The task is to find the thickness of a film with (010) faces at which MgCd3Se2S2 (Cm) has an electron affinity of 4.220 eV, to within 0.020 eV. I use PBEsol in Quantum ESPRESSO for the runs. Only the following settings can be used for a run: 4.2, 6.3, 8.4 and 10.5 Å.

The first run, at 4.2 Å, gives 3.743 eV. Run one was made at the extreme setting and fell short of the target. With the remaining settings all on one side, 6.3 Å came next. Its result was 3.958 eV. That moved toward the target without reaching it. I continue in the same direction to 10.5 Å and get 4.229 eV. This result is close enough to the target of 4.220 eV, and I end the search after three runs.